## Finding the strain along [1-100] under uniaxial stress that gives ZrCdO3 (R3c) a set uniaxial stress

The uniaxial stress of ZrCdO3 (R3c) depends on the strain along [1-100] under uniaxial stress. We look for the setting that gives 5.34 GPa, within 0.60 GPa. Each run uses PBEsol in Quantum ESPRESSO 7.5. Our data set gives results at -3, -1.5, +1.5 and +3 % only.

At -1.5 % the calculation gives -2.84 GPa. Physics points the way here: more stretching needs more tensile stress. With the value too low, we pick +1.5 %. The result is 2.78 GPa.

A straight line through the last two runs reaches the target at about +2.9 %. The nearest available setting is +3 %. It gives 5.50 GPa. The result is within the tolerance, so no further run is needed.